The density of crystals that contain zinc: locating a match

Which of 14 crystals that contain zinc has a density of 8.89 g/cm³, within 0.30 g/cm³? We calculate the density one candidate at a time with MACE-MPA-0 in MACE 0.3.16. For each candidate, the mean atomic mass is already known:

| candidate | structure | mean atomic mass (u) |
|---|---|---|
| Zn2FeRu3Pb2 | I4mm | 113 |
| Ba3Zn3AsPTeO14 | P3 | 46 |
| EuZn2SeC | P3m1 | 75 |
| Nb4ZnPbC2 | P-6m2 | 84 |
| MgZn2CuO4 | Pm | 35 |
| K4ZnP2 | R-3m | 41 |
| HfTiZnPd | P4mm | 100 |
| ZnTeO4 | P2/c | 43 |
| Sr2ZnTeO6 | Fm-3m | 46 |
| Zn4Bi3Sb | P-6m2 | 126 |
| ScZnAu6 | Cm | 162 |
| Y2ZnSe4 | spinel | 80 |
| Mg2Zn3Se4S | R3m | 59 |
| ZnAu2GeS4 | I-42m | 83 |

We let earlier results guide the choice: for crystals that contain zinc, the density is mostly higher where the mean atomic mass is higher. We start with ZnAu2GeS4, which gives 6.29 g/cm³. That is too low, so we take a crystal with a higher mean atomic mass: Zn2FeRu3Pb2, with 113 u. It gives 11.48 g/cm³. A straight line through the last two results places the target at a mean atomic mass of about 98 u. Among the remaining candidates, HfTiZnPd comes nearest, with 100 u, and gives 9.66 g/cm³. A linear estimate from the last two results suggests a mean atomic mass of roughly 94 u. The closest remaining candidate is Nb4ZnPbC2 (84 u), which yields 8.80 g/cm³. That matches the target 8.89 g/cm³ within the tolerance, and the search stops at this crystal after four runs.